Calculations with PET-OMat-S, performed in UPET, are used to find the biaxial strain in the (100) plane at which Sr3TiMoO7 (I4mm) has a volume per atom of 14.128 Å³, allowing a deviation of 0.030 Å³. Calculations are available only at the settings 0, +1, +2 and +3 %.

The search begins at 0 %, where the result is 13.755 Å³. It is established that stretching a crystal usually gives it more volume. Since the value so far is too low, the search moved to +1 %, where the calculation gave 13.925 Å³. A linear estimate from the last two results places the target near +2.2 %. The closest setting that can be used is +2 %, and it yields 14.113 Å³. This meets the target of 14.128 Å³ within the tolerance, and the search concludes after three runs.